Our question: at what pressure does the change in volume per atom of BaTiO3 (cubic perovskite) reach −2.094 %, within 0.300 %? We answer it with PBEsol calculations in GPAW. Keep in mind that we cannot pick any setting we like. Runs exist for 4, 8, 12 and 16 GPa and nothing else.

First try: 16 GPa. This gives −7.223 %. The first run sat at the edge of the available settings. Its result was too low, so every remaining candidate lies on one side. We try 12 GPa and get −5.667 %. Draw a straight line through the last two runs. It reaches the target at about 2.8 GPa. The nearest available setting is 4 GPa. It gives −2.090 %. That meets the tolerance. No further runs are needed.